## Adjusting share of Ga replaced by Al to reach a chosen lattice parameter c in Ga4AsP3 (Amm2)

Goal: a lattice parameter c of 11.0064 Å (tolerance 0.0030 Å) for Ga4AsP3 (Amm2), by adjusting the share of Ga replaced by Al. Method: PBEsol in ABINIT. The available settings are limited to 0, 25, 50, 75 and 100 %, and I have no runs at any other value.

Starting point: 100 %, result 11.0500 Å. Because the first result was too high at the extreme setting, only one side of the range is left to search. I took 75 % next and obtained 11.0352 Å. The linear estimate from the two latest runs is 26 %. Taking the nearest setting, 25 %, I obtained 11.0079 Å. The result lies within the tolerance of the target, so no further runs are needed.